**How to pick, from crystals of the WC type that contain silver, a crystal with a chosen density of states near the Fermi level**

Here we search 8 crystals of the WC type that contain silver for one with a density of states near the Fermi level of 0.213 states/eV per atom, with a tolerance of 0.030 states/eV per atom. Each step is an r2SCAN calculation in VASP for a single candidate.

From earlier calculations, we already know the volume per atom of each candidate. They are listed here.

| candidate | volume per atom (Å³) |
|---|---|
| AgRu | 15.3 |
| CdAg | 18.9 |
| AgPt | 16.1 |
| CoAg | 14.4 |
| NiAg | 13.9 |
| AgAu | 17.5 |
| InAg | 20.6 |
| AlAg | 16.4 |

Earlier results tell us something helpful about crystals of the WC type that contain silver: those with a larger volume per atom mostly have a lower density of states near the Fermi level. We let this guide the search. To begin, we take AgPt, which gives 0.376 states/eV per atom. To bring the value down toward the target, we try AlAg, with a larger volume per atom of 16.4 Å³. The result is 0.210 states/eV per atom. This lies within the tolerance, so the search ends with this crystal.